Biaxial strain in the (100) plane as a means of setting the mean nearest-neighbour distance of InSb (Immm)

This study seeks the biaxial strain in the (100) plane that brings the mean nearest-neighbour distance of InSb (Immm) to 2.96 Å, within 0.01 Å, by means of PBEsol calculations with VASP 6.6.1. Calculations could be carried out only at -1.5, -1, -0.5 and 0 %.

The search starts at −0.5 % and returns 2.99 Å.

The current value is too high. As stretching a crystal usually moves its atoms apart, the appropriate next setting is −1 %, for which the calculation returned 2.98 Å.

Moving further in the same direction, a run at −1.5 % is performed, giving 2.96 Å.

This meets the target: at −1.5 %, the value is 2.96 Å, after three runs in total.